At what pressure is the lattice parameter c of Ti3VSi2Ge2 (Pmmm) equal to 7.469 Å, within 0.007 Å? We settle this with PET-OMAD-S calculations in UPET. Only the settings 0, 4, 8 and 12 GPa can actually be computed here.

Our first calculation is at 0 GPa, and it gives 7.515 Å. The current value is too high. From physics, pressure usually shortens the lattice parameters, so the search moves on to 8 GPa. The result is 7.423 Å. A linear estimate from the last two points puts the target near 4.0 GPa, so we run at 4 GPa, the closest setting, and get 7.471 Å. This is within the tolerance, and no further runs are needed.